# Finding the pressure that gives SiC (zinc blende) the wanted lattice thermal conductivity at 300 K

This part concerns SiC (zinc blende). Using PBEsol calculations in Quantum ESPRESSO 7.5, I search for the pressure at which its lattice thermal conductivity at 300 K is 495.67 W/(m K), give or take 5.00 W/(m K). My runs are restricted to 0, 3, 6 and 9 GPa.

My first calculation was at 0 GPa. The result is 461.78 W/(m K). First run: extreme setting, value too low. Remaining settings lie on one side. Run at 6 GPa gives 532.62 W/(m K). On a linear estimate through the last two runs, the target lies at about 2.9 GPa. I used 3 GPa, the nearest available, and obtained 497.10 W/(m K). This meets the target within the tolerance, so I concluded the search after three runs.